We run Quantum ESPRESSO 7.5 with PBEsol at several values of the strain along [110] under uniaxial stress until the volume per atom of MgS (rock salt) lies within 0.03 Å³ of 17.07 Å³. The setup permits runs at -3, -1.5, 0, +1.5 and +3 %. No intermediate or further settings enter the calculation.

We begin with a run at 0 %. It gives 17.37 Å³.

The current value is too high. Since stretching a crystal usually gives it more volume, the search moves to -3 %, which gives 17.08 Å³.

That meets the tolerance, so no further run is needed.